This study addressed the strain along [0001] under uniaxial stress required for a volume per atom of 21.696 Å³ in Zr2Rh2BiSb (R3m), within 0.007 Å³. The volume per atom was calculated with MACE-MPA-0 using MACE. Only the settings 0, +0.5, +1 and +1.5 % were available for the calculations.

At +0.5 %, the initial run resulted in 21.650 Å³. It is known that stretching a crystal usually gives it more volume. As the current value was too low, +1.5 % was tried next and yielded 21.741 Å³. Drawing a straight line through the last two points gave an estimate of about +1.01 %. The nearest available setting was +1 %, which gave 21.695 Å³. The result was accordingly accepted as matching the target of 21.696 Å³, and the search was stopped.